The pressure at which the effective electron mass of Ti2SiPbO8 (P3m1) equals 0.790 mₑ within 0.004 mₑ is sought. Calculations are carried out with PBEsol in the unnamed plane-wave code. Calculations can be performed only at 0, 1, 2, 3 and 4 GPa.

At 0 GPa, a value of 0.770 mₑ is obtained in the first run.
With the first run made at a limit of the range and its value too low, settings on only one side are left for consideration. 2 GPa is selected next. The result is 0.812 mₑ.
A straight line through the last two runs reaches the target at about 1.0 GPa. The nearest available setting, 1 GPa, is used next and gives 0.793 mₑ.
The search therefore ends, the target of 0.790 mₑ having been reached within the tolerance after three runs.

The table below lists each run described above, in the order of execution.

```
pressure (GPa)	electron mass (mₑ)
0	0.770
2	0.812
1	0.793
```